Using VASP with r2SCAN, we calculate the formation energy of 13 crystals that contain tantalum one at a time, until one reaches -0.78 eV/atom within 0.10 eV/atom. Known values of the mean nearest-neighbour distance, taken from earlier calculations, are given for all candidates in the table.

| candidate | mean nearest-neighbour distance (Å) |
|---|---|
| TaMoN2 (P-3m1) | 2.20 |
| TiTaVAl5 (P4/mmm) | 2.73 |
| Ba2TaBiO6 (Fm-3m) | 2.23 |
| Ta4NbVN6 (P3) | 2.07 |
| TaNb5C6 (P-6) | 2.17 |
| BaTaNO2 (P4/mmm) | 2.22 |
| Sr2TaInO6 (P4/mmm) | 2.15 |
| Ta6NbSbN8O8 (P1) | 1.94 |
| TaVGe4 (Pmc2_1) | 2.59 |
| LaLuTaNbO8 (P2) | 1.98 |
| TaS (WC type) | 2.51 |
| Mg2TaN3 (C2/m) | 2.13 |
| TaNb4As5 (C2/m) | 2.62 |

Among crystals that contain tantalum, a larger mean nearest-neighbour distance has mostly gone with a higher formation energy in earlier results, and the search uses this as a guide.

Starting from TaVGe4, the calculated formation energy is -0.11 eV/atom.

Above target, so we choose a smaller mean nearest-neighbour distance. TaS (2.51 Å) gives -0.79 eV/atom.

Here the search ends, since this is the crystal that was looked for.